A target density of states near the Fermi level among crystals of space group P4mm that contain molybdenum

We calculate the density of states near the Fermi level of 8 crystals of space group P4mm that contain molybdenum one by one with PBEsol in CP2K until one reaches 0.87 states/eV per atom within 0.02 states/eV per atom.

The mean atomic mass of each candidate is already known and appears in the following table.

```
candidate   mean atomic mass (u)
Nb3Mo3C4                      61
AlNiCuMo                      61
ZrRu2MoN2                     70
TaCo3Ru3Mo                    95
TiRu2MoN2                     62
TiTaMo2                      105
ReMoO6                        47
HfRu2MoN2                     84
```

Earlier results establish a rule that holds for crystals of space group P4mm that contain molybdenum: the mean atomic mass and the density of states near the Fermi level mostly rise together. This rule steers the search.

For the first candidate, HfRu2MoN2, the calculation yields 0.76 states/eV per atom. This is too low, so we turn to a crystal with a higher mean atomic mass: TaCo3Ru3Mo, with 95 u, which gives 0.86 states/eV per atom. This crystal meets the target of 0.87 states/eV per atom, and the search stops.